## Matching a wanted minimum direct gap within crystals that contain gallium

Among 12 crystals that contain gallium, we look for one with a minimum direct gap of 0.28 eV, within 0.07 eV. Each candidate is calculated in turn with PBE+D3 in SIESTA 5.4.2. The table lists the formation energy of every candidate, taken from earlier calculations.

```
candidate,formation energy (eV/atom)
AlGaInAs3 (Cm),-0.3580
Ga5As3P2 (R3m),-0.3898
AlGa4P5 (I-4),-0.4829
GaP (wurtzite),-0.4293
Lu2AlGaO6 (R3),-3.0303
Ga3InAsP3 (Amm2),-0.3640
Ga3SbAsP (Imm2),-0.2775
Ga2SeS (P-6m2),-0.6821
Ga2In2Se3S (Cm),-0.6060
AlGaInP3 (Cm),-0.4182
AlGa2InP4 (P3m1),-0.4080
AlGa5N6 (Cm),-0.8264
```

Previous work on crystals that contain gallium shows that their formation energies and minimum direct gaps mostly move in opposite directions, which guides the selection.

1. For AlGa2InP4, calculated first, the result is 0.88 eV.
2. The last value is too high. A higher formation energy points to Ga3SbAsP, at -0.2775 eV/atom, which gives 0.18 eV.
3. To raise the result, we choose AlGaInAs3, whose formation energy of -0.3580 eV/atom is lower. The calculation gives 0.28 eV.

Its value matches the target of 0.28 eV within the tolerance, so this is the crystal the search looked for.